## The biaxial strain in the (001) plane at which MgCd2SnO4 (Pmm2) reaches a set in-plane stress

This section looks for the biaxial strain in the (001) plane that gives MgCd2SnO4 (Pmm2) an in-plane stress of 1.34 GPa, within 0.10 GPa. All runs use PBE in Quantum ESPRESSO. Calculations are available only at -1.6, -0.8, +0.8 and +1.6 %.

A first calculation at -1.6 % yields -1.58 GPa. A result that is too low calls for a change of setting. The change is chosen because more stretching needs more tensile stress. -0.8 % is taken next. It yields -0.77 GPa. The straight line through the last two points gives +1.28 %. The nearest possible setting is +1.6 %. There the value is 1.39 GPa. This value is close enough to the target. The search is complete.